# Which of the crystals of four elements has the wanted refractive index

This search covers 10 crystals of four elements. The target is a refractive index of 2.163, within 0.030, and each candidate gets its own LDA run in VASP.

Here is the band gap of each candidate, taken from earlier calculations.

<table>
<tr><th>candidate</th><th>band gap (eV)</th></tr>
<tr><td>Cs2NaYF6 (Fm-3m)</td><td>7.359</td></tr>
<tr><td>MgZnSn2O6 (R3)</td><td>2.068</td></tr>
<tr><td>Cs2RbYF6 (Fm-3m)</td><td>6.327</td></tr>
<tr><td>BaCaTi2O6 (I-42m)</td><td>1.964</td></tr>
<tr><td>Cs2KYF6 (Fm-3m)</td><td>6.824</td></tr>
<tr><td>SrZr2PbO6 (Fm-3m)</td><td>2.980</td></tr>
<tr><td>Ba2ZrSnO6 (Fm-3m)</td><td>4.286</td></tr>
<tr><td>Cs2LiYF6 (Fm-3m)</td><td>7.752</td></tr>
<tr><td>La2YAlO6 (R-3)</td><td>4.318</td></tr>
<tr><td>LaLuAl2O6 (R32)</td><td>4.889</td></tr>
</table>

In crystals of four elements, a lower refractive index mostly goes with a larger band gap, according to earlier results. This guides the search.

1. The search begins with Cs2LiYF6. The result is 1.602.
2. That falls short. A smaller band gap should help, so we take LaLuAl2O6 with 4.889 eV. It yields 2.086.
3. A straight line through the last two results puts the target at a band gap of about 4.434 eV. Of the remaining crystals, La2YAlO6 comes nearest (4.318 eV). It gives 2.185.

That is the crystal we were after. The search ends.